Search among crystals of space group P4/mmm for a target effective electron mass

Which of 15 crystals of space group P4/mmm has an effective electron mass of 0.178 mₑ, within 0.020 mₑ? The effective electron mass is calculated with PBE in FLEUR MaX-R8.1, one candidate at a time. All crystal structures had first been relaxed with PBEsol.

Earlier calculations already give the band gap of every candidate. Listed below.

```
candidate    band gap (eV)
RbLiMgF4             5.647
Tl2BrF               1.328
SrLi4Se2Br2          2.670
LiGaO2               1.128
BaCaTi2O6            1.874
NaLiH2               3.721
CsSnBrCl2            0.327
CsRbBr2              4.269
Rb4HCl3              3.295
LuYSc2O6             2.512
CsRbGe2Cl6           0.620
LuYAl2O6             2.986
Tl2IBr               1.588
KHf2BiO6             2.272
CsRbI2               3.596
```

Past results for crystals of space group P4/mmm: where the band gap is larger, the effective electron mass is mostly larger too. Choosing candidates on that basis.

Started with Tl2BrF. Its effective electron mass comes out at 0.412 mₑ. Result above target. Next candidate CsSnBrCl2, whose band gap of 0.327 eV is smaller. It gives 0.079 mₑ. The last two results, joined by a straight line, meet the target at a band gap of about 0.625 eV. Of the remaining crystals, CsRbGe2Cl6 (0.620 eV) is closest. It gives 0.136 mₑ. Result below target. Next candidate LiGaO2, whose band gap of 1.128 eV is larger. It gives 0.176 mₑ. This is the crystal sought (target 0.178 mₑ). Search stopped after four runs.